Among 12 crystals that contain zinc, a crystal with a density of 4.78 g/cm³ is sought, with a tolerance of 0.10 g/cm³. Each candidate is calculated in turn, using PBEsol in VASP. The table below gives the known mean atomic mass for every candidate.

\begin{tabular}{lr}
\hline
candidate & mean atomic mass (u) \\
\hline
Ca3ZnSe4 (Pm-3m) & 63 \\
MgZn2O3 (I-4m2) & 34 \\
MgZnSnSe4 (Ama2) & 75 \\
ZnCdSnO3 (P3m1) & 57 \\
Zn4SiGeO8 (P3m1) & 35 \\
Mg6ZnO7 (I4/mmm) & 23 \\
Mg3ZnCd4Te5Se3 (Pm) & 91 \\
Mg3ZnSi2Sn2O12 (P1) & 31 \\
Zn2Pb2Te3S (Pm) & 120 \\
ZnFe2Ru (Heusler) & 70 \\
ZnWSe4 (Pnc2) & 94 \\
Zn2AlAgS4 (I-42m) & 49 \\
\hline
\end{tabular}

The choice of candidates rests on earlier results for crystals that contain zinc. In these, the density is mostly higher where the mean atomic mass is higher.

Beginning with Mg3ZnCd4Te5Se3, the calculated density is 4.97 g/cm³. Since the result is too high, MgZnSnSe4 is chosen next for its lower mean atomic mass of 75 u. It yields 4.71 g/cm³. With this result, the target of 4.78 g/cm³ is met within the tolerance. The crystal sought has thus been found.